# Finding a crystal with a set formation energy among crystals of space group R3m that contain sulfur

Candidates: 12 crystals of space group R3m that contain sulfur. Wanted: a formation energy of -0.81 eV/atom, allowing 0.02 eV/atom. Each is calculated in turn with PBEsol in Quantum ESPRESSO. Volume per atom for each candidate, from earlier calculations:

| candidate | volume per atom (Å³) |
|---|---|
| ZnAlAsS | 21.07 |
| GaTlSeS | 22.15 |
| Zn3Cd2SeS4 | 21.97 |
| ZnS | 19.19 |
| AlTlSeS | 21.75 |
| Hg2SeS | 27.15 |
| Zn3BeSeS3 | 18.67 |
| Zn3Cd2TeS4 | 22.89 |
| ScTlSeS | 23.57 |
| InTlSeS | 24.78 |
| Zn5Cd2Te6S | 28.37 |
| Cd4HgSe4S | 27.68 |

Earlier results for crystals of space group R3m that contain sulfur show that those with a larger volume per atom mostly have a higher formation energy. Used this to choose the next candidate.

1. The first crystal calculated is Hg2SeS, giving -0.18 eV/atom.
2. Going to a smaller volume per atom because the value is too high: ZnS, volume per atom 19.19 Å³, result -0.82 eV/atom.

Match found: this is the crystal that was looked for. Search closed.